Which of 10 crystals of two elements has a transverse speed of sound of 4.8 km/s, within 0.1 km/s? The transverse speed of sound is calculated with PBEsol in Quantum ESPRESSO, one candidate at a time.

The table gives the volume per atom of every candidate from earlier calculations.

```json
[
  {"candidate": "Al3Cu5", "structure": "Cmmm", "volume per atom (Å³)": 12.4},
  {"candidate": "AgPd", "structure": "P4/mmm", "volume per atom (Å³)": 15.5},
  {"candidate": "TaC", "structure": "rock salt", "volume per atom (Å³)": 10.9},
  {"candidate": "GeO2", "structure": "Pa-3", "volume per atom (Å³)": 8.7},
  {"candidate": "CaH2", "structure": "Pnma", "volume per atom (Å³)": 11.4},
  {"candidate": "BaBr2", "structure": "fluorite", "volume per atom (Å³)": 36.7},
  {"candidate": "WO3", "structure": "ReO3 type", "volume per atom (Å³)": 13.8},
  {"candidate": "V2W", "structure": "cubic Laves", "volume per atom (Å³)": 13.8},
  {"candidate": "Si5Sn3", "structure": "P-43m", "volume per atom (Å³)": 25.0},
  {"candidate": "TaAs2", "structure": "I4/mmm", "volume per atom (Å³)": 16.4}
]
```

For crystals of two elements, earlier results link a larger volume per atom to a lower transverse speed of sound in most cases. The choice follows this rule.

The first candidate is CaH2, with a transverse speed of sound of 4.1 km/s.

The result lies below the target, so GeO2 is tried next, as its volume per atom is smaller (8.7 Å³). It gives 4.8 km/s.

That is close enough to the target, and this crystal is the one looked for.